# Selection by refractive index among crystals of space group R3c

PBEsol calculations in Quantum ESPRESSO 7.5, one candidate at a time, seek a refractive index of 2.276 (within 0.030) among 9 crystals of space group R3c.

The table lists the band gap of each candidate, as obtained in earlier calculations.

```
candidate,band gap (eV)
AlInS3,1.6
AgNbO3,1.8
NaNbO3,2.7
LiNbO3,3.5
CsPbF3,3.3
Au3AsS3,1.1
NaTaO3,2.7
ScAlO3,4.8
ScInO3,2.9
```

Among crystals of space group R3c, those with a larger band gap have mostly had a lower refractive index in earlier results, and the choice of candidates follows this.

Au3AsS3 comes first and gives 3.506. Too high, hence a larger band gap. CsPbF3, at 3.3 eV, gives 1.738. This is too low, so a crystal with a smaller band gap comes next: AgNbO3, with 1.8 eV. It gives 2.682. The result is too high, so NaTaO3 follows, with a larger band gap of 2.7 eV. It yields 2.286. With the result inside the tolerance of the target, this crystal is the one sought. The search took four runs.